Hf3Se2S4 (C2/m): steering its lattice parameter b with the share of Hf replaced by Zr

Calculations with r2SCAN+D3(BJ) in the unnamed code are used to find the share of Hf replaced by Zr at which the lattice parameter b of Hf3Se2S4 (C2/m) comes to 3.686 Å, within 0.002 Å. The available runs cover 0, 33.3, 66.7 and 100 % and nothing in between.

The search opens at 66.7 %, where the result is 3.695 Å. That is too high, and a single run does not show which way to go, so a second run follows at 0 %. It gives 3.671 Å. Drawing a straight line through the last two points puts the target near 42 %. The closest setting we can use is 33.3 %, and it yields 3.685 Å. This result falls inside the tolerance, and the search stops here.

The following table collects each run described so far, from first to last.

```
share replaced (%)  b (Å)
66.7                3.695
0                   3.671
33.3                3.685
```